Question: which of 10 films with (110) faces that contain copper has a surface energy of 0.9 J/m², within 0.1 J/m²? The surface energy is calculated with MEAM in LAMMPS 22 Jul 2025, one candidate at a time. The mean nearest-neighbour distance of each candidate is known from earlier calculations and listed below.

| candidate | crystal structure | film | mean nearest-neighbour distance (Å) |
|---|---|---|---|
| CuPd(110) | CsCl type | 10.5 Å | 2.5071 |
| CoCu2(110) | fluorite | 9.8 Å | 2.3626 |
| CuPt3(110) | Pmmm | 4.5 Å | 2.6444 |
| Ni2Cu3(110) | I4/mmm | 5.3 Å | 2.4848 |
| NiCu2(110) | fluorite | 11.4 Å | 2.3600 |
| NiCu(110) | CsCl type | 10.0 Å | 2.4327 |
| Cu3Pt(110) | Pmmm | 4.3 Å | 2.5077 |
| Cu(110) | fcc | 9.0 Å | 2.4854 |
| Cu2Pt(110) | Immm | 10.9 Å | 2.5653 |
| NiCu5(110) | C2/m | 9.8 Å | 2.4964 |

In earlier results for films with (110) faces that contain copper, mean nearest-neighbour distances and surface energies mostly rise together. A larger mean nearest-neighbour distance thus suggests a higher surface energy.

For Cu2Pt(110), the first candidate, the surface energy is 1.5 J/m². The value exceeds the target, so the choice moves to a smaller mean nearest-neighbour distance. CoCu2(110) (2.3626 Å) gives 0.9 J/m². After two runs, CoCu2(110) meets the target with 0.9 J/m².